Among 17 point defects in crystals that contain molybdenum, we look for one with a defect formation energy of 3.912 eV, to within 0.300 eV. Each candidate is calculated in turn, with PBEsol in VASP 6.6.1. Earlier calculations give us the maximum shift of a host atom of every candidate, listed below.

```
candidate    crystal structure                                                             defect  max. shift of a host atom (Å)
ZrMoN2                   P-6m2                                Mo-on-Zr antisite, cell of 36 atoms                            0.1
TiMo3CN3                  P3m1                         Mo vacancy (site 2 of 3), cell of 31 atoms                            0.3
Ti2NbMoN4                 P3m1                  Nb-on-Ti antisite (site 1 of 2), cell of 32 atoms                            0.0
W3MoO12                   P4mm                          W vacancy (site 2 of 3), cell of 31 atoms                            0.3
MoB2                      R-3m                          B vacancy (site 2 of 2), cell of 23 atoms                            0.1
TaWMoSi6                    Cm  Ta-on-Si antisite (next to 3 Mo, 5 Si and 2 Ta), cell of 27 atoms                            0.1
TaWMoN3                   P3m1                                   C interstitial, cell of 25 atoms                            0.5
MgMoH2O5                   P-1                                       Mg vacancy, cell of 35 atoms                            2.0
W2MoN3                   P-6m2                                       Mo vacancy, cell of 23 atoms                            0.1
TaNbAl12Mo2               Pmmm                                Al-on-Mo antisite, cell of 32 atoms                            0.1
TiNbMoSi6                   P2                                       Nb vacancy, cell of 35 atoms                            0.2
RuMo3Si8                  Cmmm         Si vacancy (next to 3 Mo, 1 Ru and 4 Si), cell of 23 atoms                            0.2
TaW2MoN4                  P3m1                                       Mo vacancy, cell of 31 atoms                            0.2
MoPO5                     P4/n                                 P-on-Mo antisite, cell of 28 atoms                            0.3
TiNi4Mo                  F-43m                                       Ti vacancy, cell of 23 atoms                            0.2
VMoN2                    P-3m1                                       Mo vacancy, cell of 35 atoms                            0.1
W2MoSi6                   C222                                 Si-on-W antisite, cell of 36 atoms                            0.1
```

Earlier results give a guide for point defects in crystals that contain molybdenum: when the maximum shift of a host atom is larger, the defect formation energy is mostly higher as well.

Our first calculation, for the Mo vacancy in W2MoN3, gives −0.809 eV. Since the result is below the target, we pick the C interstitial in TaWMoN3, with a larger maximum shift of a host atom of 0.5 Å. Result: 4.052 eV. That is within the tolerance, so the search is over.